Which of 12 crystals of four elements has a density of 5.084 g/cm³, within 0.100 g/cm³? The density is calculated with WC in GPAW 26.7.0, one candidate at a time.

The mean atomic mass of each candidate is already known:

```
candidate            mean atomic mass (u)
AlCu2BSe4 (I-4)                      60.1
Ga2CdSiAs4 (I-42m)                   72.5
Cd4TeSeS2 (Pm)                       90.0
BeCd2HgTe4 (Pmm2)                   118.1
NaSeCN (R3m)                         32.0
Rb2KScF6 (Fm-3m)                     36.9
ZnAlGaO4 (Imma)                      32.3
In4Sb2AsP (I-4)                     101.1
Al3GaSb2As2 (P-4m2)                  68.0
RhPbAsP (P3m1)                      104.0
BaGaGeH (P3m1)                       70.2
LiIn2AgS4 (I-4)                      59.1
```

Among crystals of four elements, a higher mean atomic mass mostly goes with a higher density, according to earlier results. The choice of candidate follows this.

The first calculation, for In4Sb2AsP, gives 5.542 g/cm³.

Since the value is too high, Cd4TeSeS2 follows, with its lower mean atomic mass of 90.0 u. The result is 5.422 g/cm³.

By a straight line through the last two results, the target lies at a mean atomic mass of roughly 58.7 u. Next is LiIn2AgS4 (59.1 u), with a result of 4.224 g/cm³.

The last two results, joined by a straight line, suggest a mean atomic mass of about 81.3 u. Among the remaining crystals, Ga2CdSiAs4 at 72.5 u is closest. It gives 5.144 g/cm³.

Its result matches the target of 5.084 g/cm³ within the tolerance, and the search stops after four runs.